The question here is which of 9 crystals of space group P-6m2 that contain lead reaches a density of states near the Fermi level of 0.422 states/eV per atom, give or take 0.020 states/eV per atom. We calculated the density of states near the Fermi level one candidate at a time, using PBEsol in SIESTA 5.4.2. The table below lists the volume per atom of each candidate, taken from earlier calculations.

| candidate | volume per atom (Å³) |
|---|---|
| CaPbP | 26.27 |
| BaPbP | 31.24 |
| SrPbP | 28.57 |
| La2Cu2SnPb | 24.45 |
| Mn4HgPb | 16.15 |
| Sc4CdPb | 22.44 |
| Li2CdPb | 21.51 |
| Ge3Pb | 27.76 |
| LaPbP | 26.58 |

For crystals of space group P-6m2 that contain lead, a larger volume per atom usually goes along with a lower density of states near the Fermi level, based on earlier results. This helped us choose the next candidate.

For Ge3Pb, our first candidate, we get a density of states near the Fermi level of 0.154 states/eV per atom.

Since this is too low, the next candidate should have a smaller volume per atom. We chose CaPbP (26.27 Å³) and got 0.424 states/eV per atom.

Since this is within the tolerance of the target, we can stop here.